# Search over the share of W replaced by Nb for a target formation energy of W3MoS8 (Pmm2)

The aim of this part was to find the share of W replaced by Nb at which the formation energy of W3MoS8 (Pmm2) reached -1.099 eV/atom, within 0.009 eV/atom. To answer this, calculations were run with rev-vdW-DF2 in Quantum ESPRESSO. For this question, the available settings were 0, 33.3, 66.7 and 100 %, and each run used one of these values.

The first setting tried was 0 %, and the result was -0.985 eV/atom. With the first result too high at the outermost setting, only one direction was left to search. I then ran 33.3 %, and it gave -1.040 eV/atom. A linear estimate from the last two runs put the target at about 69 %. The closest setting available was 66.7 %, and the run there gave -1.096 eV/atom. This met the target of -1.099 eV/atom within the tolerance, so the search was complete.